We search 16 crystals that contain chlorine for a density of 2.58 g/cm³, within 0.20 g/cm³. Each candidate is calculated in turn with optB88-vdW in SIESTA 5.4.2. The candidates and their known mean atomic mass are listed here.

| candidate | structure | mean atomic mass (u) |
|---|---|---|
| CoCl2 | CdI2 type | 43 |
| ZrHfCl6 | P-31m | 60 |
| BaCl2 | fluorite | 69 |
| PbICl | Pnma | 123 |
| Ti2I2BrCl3 | Pm | 67 |
| LiInNCl | R3m | 43 |
| SrCl2 | fluorite | 53 |
| Ca2ZnCl6 | C2/m | 40 |
| Tl2ICl | Amm2 | 143 |
| CaCl2 | fluorite | 37 |
| Li5NCl2 | R-3m | 15 |
| LiAg3Cl4 | P-43m | 59 |
| RbZnCl3 | P6_3/mmc | 51 |
| Ni2SCl2O | Pmm2 | 39 |
| KCdCl3 | cubic perovskite | 52 |
| CuCl2 | R-3m | 45 |

In earlier results for crystals that contain chlorine, mean atomic mass and density mostly rise together. We pick candidates with this in mind. First candidate: LiAg3Cl4. Result: 3.81 g/cm³. The value is above the target, so we pick a lower mean atomic mass. CaCl2 has 37 u and gives 2.45 g/cm³. This is the crystal sought. The search ends after two runs.